At what strain along [010] under uniaxial stress does the minimum direct gap of YTaPb2O6 (Amm2) reach 2.945 eV, within 0.010 eV? This is determined by calculations with PBE in the unnamed code. The available settings are limited to 0, +1.5, +3 and +4.5 %, and no runs can be made at other values.

The initial run at +1.5 % gives a value of 3.085 eV. As the value is above the target and one run cannot show the direction, the next run is at +3 %. The result is 3.013 eV. By a linear estimate from the last two runs, the target lies near +4.4 %. The closest available setting, +4.5 %, gives 2.942 eV. The result lies within the tolerance of the target value, so the search is complete after three runs.